### Worked solution: a target Sommerfeld coefficient among crystals of four elements

I search 13 crystals of four elements for a Sommerfeld coefficient of 7.11 mJ/(K²·mol of atoms), allowing 0.20 mJ/(K²·mol of atoms). One candidate at a time, I compute the Sommerfeld coefficient with PBEsol+DMFT in w2dynamics 1.1.5 on the bands of Quantum ESPRESSO 7.5. I took the crystal structures from earlier relaxations with r2SCAN. The DMFT results are for the paramagnetic state at 600 K.

Here is the quasiparticle mass enhancement of each candidate as known from earlier calculations.

```
candidate,mass enhancement
AlNi2Cu3O6 (C2/m),1.9
BaPdS2O (Cmcm),1.1
NbAl5AgW2 (Fmm2),1.0
TiW2CN2 (Cm),1.1
AgAuPdSn2 (P3m1),1.0
Al2Ni2Cu3Pt3 (Pm),1.8
BaSrRu2O6 (Imm2),2.4
TiTaNbRu3 (P4mm),1.1
NbW2CN2 (Amm2),1.0
HfNbMo2N4 (P4/mmm),1.2
NbW2CN2 (Cm),1.0
Sc2Ga4FeGe2 (I4/mmm),1.1
Ti2Ta2VN5 (P-6m2),1.3
```

I choose using a trend from earlier results for crystals of four elements: where the quasiparticle mass enhancement is larger, the Sommerfeld coefficient is mostly larger as well. For TiTaNbRu3, my first candidate, I obtain 2.24 mJ/(K²·mol of atoms). The result is below the target. Next I try BaSrRu2O6, whose quasiparticle mass enhancement is larger (2.4), and obtain 7.16 mJ/(K²·mol of atoms). This crystal is the answer, and I need no further candidates.